At which biaxial strain in the (0001) plane does the in-plane stress of NbP (WC type) reach −4.0 GPa, within 0.4 GPa? We answer this with PBE calculations in VASP. Calculations can be done at -1.5, -0.75, +0.75 and +1.5 % only, which sets the resolution of the answer.

At +0.75 %, the first result is 2.0 GPa. The value so far is too high. Since more stretching needs more tensile stress, the next run moves to −0.75 %. It gives −2.0 GPa. From the last two runs, a linear estimate gives −1.50 %. At −1.5 %, the closest available setting, the result is −4.2 GPa. The result is close enough to −4.0 GPa, and no further runs are needed.

The table below lists all runs described above, in the order in which they were made.

```
strain (%)  in-plane stress (GPa)
0.75                          2.0
−0.75                        −2.0
−1.5                         −4.2
```